Which of the crystals of three elements has the wanted density

Calculations with PBE+D3(BJ) in VASP, done one candidate at a time, were used to find which of 11 crystals of three elements has a density of 6.1 g/cm³, within 0.1 g/cm³. The mean atomic mass of each candidate is already known:

```
candidate  structure  mean atomic mass (u)
In4Se3S        P-3m1                  91.0
MgSnN2          P3m1                  42.8
Bi4SeS         P-3m1                 157.8
Mo2TeS3        P-3m1                  69.3
ZrAsBr          P3m1                  82.0
ZnSe3N          C2/m                  63.3
LaVTe4          P2/m                 116.7
AgAuBr2         P3m1                 116.2
NbPC2         P6_3mc                  37.0
CdH2O2            Cm                  29.3
ScCuBr4         C2/m                  71.4
```

Previous results for crystals of three elements say that a higher mean atomic mass mostly means a higher density, at least within this group. The search relies on that.

First candidate: CdH2O2, with a density of 4.8 g/cm³. Since the value is too low, a higher mean atomic mass is needed. Mo2TeS3, with 69.3 u, gives 6.1 g/cm³. Mo2TeS3 meets the target with 6.1 g/cm³, after two runs.